For Li3Al2 (R-3m), the biaxial strain in the (0001) plane giving a mean nearest-neighbour distance of 2.748 Å within 0.002 Å is sought through PET-MAD-S 1.6 calculations in UPET 0.3.1. Runs are available at 0, +1, +2 and +3 % and at no intermediate values.

The first run, at 0 %, gives 2.728 Å.
The value so far is too low. Since stretching a crystal usually moves its atoms apart, the next run uses +2 % and gives 2.752 Å.
The target lies between the results at 0 % and +2 %, so +1 % is next. It gives 2.742 Å.
The search ends without a match. Results for +1 % and +2 %, which are adjacent settings, bracket the target of 2.748 Å, but both fall outside the tolerance. Of the two, +2 % comes closest at 2.752 Å. Linear interpolation places the target near +1.6 %.

The table below collects every run reported here, ordered as carried out.

```
strain (%)	mean nearest-neighbour distance (Å)
0	2.728
2	2.752
1	2.742
```